**Finding the pressure that gives NaTaO3 (Pnma) a chosen volume per atom**

Task: find the pressure that brings the volume per atom of NaTaO3 (Pnma) to 11.34 Å³. The result may deviate by 0.03 Å³. We compute with PET-OMAD-S+D3(BJ) in UPET. The available settings are 0, 2, 4, 6 and 8 GPa. No others can be used.

The first run is at 0 GPa. It gives 11.51 Å³.

The value so far is too high. We know that pressure lowers the volume per atom. The next setting is therefore 2 GPa. It gives 11.34 Å³.

That lies within the tolerance. The search took two runs.